# CsRbSn2Cl6 (P4/mmm): pressure required for a target change in volume per atom

For CsRbSn2Cl6 (P4/mmm), the aim is a change in volume per atom of -4.17 %, within 0.40 %, by adjusting the pressure. Each run is calculated with SevenNet-0+D3(BJ) in SevenNet. Calculations are available only at 1, 2, 3 and 4 GPa.

Starting at 4 GPa, the result is -12.84 %. The value from the first run, made at an extreme setting, lies below the target. With the search thus confined to one side, 3 GPa follows and gives -10.25 %.

A linear estimate from the last two runs puts the target near 0.7 GPa. The closest setting available is 1 GPa, which gives -3.90 %. The search thus ends after three runs, the target of -4.17 % being met within the tolerance.